Minimum optical phonon frequency of TaN (WC type) as a function of biaxial strain in the (0001) plane

At which biaxial strain in the (0001) plane does the minimum optical phonon frequency of TaN (WC type) reach 397 cm⁻¹, within 2 cm⁻¹? Calculations with MACE-MPA-0 in MACE 0.3.16 answer this. Values are available at -2.4, -1.2, 0, +1.2 and +2.4 %. Other settings have no entries.

Run 1 is at 0 %. The result is 421 cm⁻¹. This is above the target, and the direction is not yet known. The next run is at +2.4 % and gives 397 cm⁻¹. This is within the tolerance. The search ends here.